### Adjusting share of Co replaced by Ni to reach a chosen formation energy in Nb3Co8 (C2/m)

I wanted to find the share of Co replaced by Ni at which the formation energy of Nb3Co8 (C2/m) reaches -0.099 eV/atom, within 0.010 eV/atom, using PBE calculations in VASP. The available settings are limited to 0, 37.5, 62.5, 87.5 and 100 %, and I have no runs at any other value.

I began with a run at 37.5 %, which gave -0.143 eV/atom. The value is below the target. To find the direction, I tried 0 %, which gave -0.094 eV/atom. The result lies within the tolerance of the target, so no further runs are needed.